## Crystals that contain oxygen screened by minimum direct gap

Target: a minimum direct gap of 4.7 eV ± 0.2 eV. Candidates: 15 crystals that contain oxygen. Method: PBE+D3(BJ), Quantum ESPRESSO, one candidate per run. Geometries were taken from a prior relaxation with r2SCAN. Already available for all candidates is the mean atomic mass, tabulated below.

```
candidate   structure  mean atomic mass (u)
BaNaLaTeO6      F-43m                    52
NaHSO4         P2_1/c                    17
Ca2GeO4          Pbam                    31
ZnCO3            R-3c                    25
Ag2CO3       P6_3/mmc                    46
Mg3Zn5O8           Pm                    33
BaLiLaTeO6      F-43m                    51
NaAlSi2O6        C2/c                    20
NaNO2            Imm2                    17
Na2CO3       P6_3/mmc                    18
Zn2SnO4          Pbam                    45
BaLaAgTeO6      F-43m                    61
MgZnO2            R3m                    30
SbO2             C2/c                    51
Ca2PbO4          Pbam                    50
```

Within crystals that contain oxygen, the mean atomic mass and the minimum direct gap have so far tended to move in opposite directions, those with a higher mean atomic mass mostly having a smaller minimum direct gap. This informs the selection.

1. First to be calculated is BaLiLaTeO6, with 3.2 eV.
2. Too low. Moving to a lower mean atomic mass, the search takes Mg3Zn5O8, whose mean atomic mass is 33 u, and obtains 1.6 eV.
3. For Mg3Zn5O8 the value moved in the wrong direction. The mean atomic mass is thus not the only factor, and further candidates are calculated. Since the value lies below the target, NaHSO4 is chosen for its lower mean atomic mass of 17 u. Its result is 5.9 eV.
4. Joining the two latest results by a straight line places the target near a mean atomic mass of 21 u. NaAlSi2O6, with 20 u, is the nearest remaining candidate and yields 5.6 eV.
5. Linear estimate from the last two results: a mean atomic mass of about 29 u. The closest candidate left is MgZnO2, at 30 u, which gives 1.7 eV.
6. A straight line through the last two results puts the target at a mean atomic mass of about 22 u. Of the remaining candidates, ZnCO3 (25 u) comes nearest, and it gives 4.7 eV.

That identifies the crystal in question, and the search stops here.